## Search over share of Ti replaced by Cr for a target lattice parameter a of Ti2CuS4 (spinel)

At which share of Ti replaced by Cr does Ti2CuS4 (spinel) reach a lattice parameter a of 9.80 Å, within 0.01 Å? This is determined by calculations with PBEsol in VASP. The data set contains runs at 0, 25, 50, 75 and 100 % and at no other settings.

Starting value: 9.87 Å at 0 %.

50 % is run second. The first run used an extreme setting and gave too high a value, which leaves only settings on one side. The value for 50 % is 9.80 Å.

That lies within the tolerance, so no further runs are made.